# Formation energy of YSc4In3N8 (Pm) as a function of share of In replaced by Al

A series of PBEsol calculations with Quantum ESPRESSO 7.5 was used to identify the share of In replaced by Al at which the formation energy of YSc4In3N8 (Pm) comes to -1.17 eV/atom, within 0.02 eV/atom. Calculations are available only at the following settings: 0, 33.3, 66.7 and 100 %.

We began at 33.3 %, which yields -1.33 eV/atom.

As the result lies below the target and a single run does not indicate which way to proceed, we tried 100 %, which gives -1.65 eV/atom.

The previous change moved the value away from the target. A run on the opposite side, at 0 %, yields -1.18 eV/atom.

The tolerance is thus satisfied, and the search terminates after three runs.